We look for the biaxial strain in the (001) plane that brings the strain normal to the plane of Ti7IrSi8 (Pm) to 1.05 % (tolerance 0.10 %), using PBEsol in VASP 6.6.1. Runs are possible only at -1, -0.5, +0.5 and +1 %.

At -0.5 %, the first result is 0.54 %.

Because a crystal that is stretched in a plane usually gets thinner across it, a value that is too low calls for a step toward -1 %. That run yields 1.09 %.

This meets the target of 1.05 % within the tolerance, and the search stops.